The question here is which of 12 crystals that contain lithium has a shear modulus of 17.4 GPa, to within 1.0 GPa. We calculate the shear modulus for one candidate at a time with SevenNet-0 in SevenNet 0.13.0. The mean nearest-neighbour distance of each candidate is already known from earlier calculations and is listed below.

```
candidate           mean nearest-neighbour distance (Å)
Li7InO4 (C2/m)                                     1.88
Li2ZnSnS4 (I-4)                                    2.39
LiHg5O3F5 (R3m)                                    2.16
NaLi7HfO6 (P1)                                     1.97
Li4AuPd3Pb4 (C222)                                 2.81
Li2V3MnO8 (R3m)                                    1.98
Li2NbAsO6 (R3)                                     1.93
Li2VNiS4 (C2/m)                                    2.41
LiCuAgSe2 (C2/m)                                   2.57
Li2TaSbO6 (R3)                                     1.98
LiAgCl2 (Pmn2_1)                                   2.45
Li2Ag2SO (Immm)                                    2.12
```

The choice is guided by earlier results for crystals that contain lithium, in which candidates with a larger mean nearest-neighbour distance mostly have a lower shear modulus. The first candidate is Li2VNiS4, and its shear modulus comes out as 15.9 GPa. Too low, then, so we look for a smaller mean nearest-neighbour distance and pick Li2ZnSnS4 (2.39 Å). The result is 16.9 GPa. The result meets the target of 17.4 GPa, so this is the crystal we wanted.